Which of 11 crystals that contain magnesium has an effective electron mass of 0.05 mₑ, within 0.01 mₑ? We calculated the effective electron mass with PBE+D3 in GPAW, one candidate at a time. All structures used here were relaxed beforehand with PBEsol.

As a starting point, the table below lists the band gap of each candidate as obtained in earlier calculations.

```
candidate          band gap (eV)
Mg3Zn2CdO6 (P1)              1.7
Mg3H2Cl4 (I4/mmm)            3.8
MgZnGa4O8 (F-43m)            2.9
Mg2ZnHgTe4 (Cm)              1.0
Mg4ZnCdO6 (P1)               2.0
MgZnSe2 (R3m)                1.7
MgCdTe2 (R3m)                1.4
CaMg2Bi2 (P-3m1)             0.5
Mg2ZnCdO4 (P3m1)             0.9
Mg2ZnHgS4 (Cm)               1.7
MgTe2 (Pa-3)                 1.0
```

For crystals that contain magnesium, earlier results indicate that the effective electron mass is mostly larger where the band gap is larger. The search made use of this relation.

For MgZnGa4O8, the first candidate, the calculation yields 0.26 mₑ. The value lies above the target. The next candidate, MgCdTe2, has a smaller band gap of 1.4 eV and gives 0.11 mₑ. Linear estimation from the two most recent results points to a band gap of about 0.8 eV. Among the remaining crystals, Mg2ZnCdO4, with 0.9 eV, is closest and gave 0.23 mₑ. The value for Mg2ZnCdO4 departs further from the target, against the expected trend, so the band gap evidently does not determine the outcome alone. To lower the result, we selected a crystal with a smaller band gap: CaMg2Bi2, at 0.5 eV. Its calculation yields 0.04 mₑ. The result lies within the tolerance, and this crystal is therefore the one sought.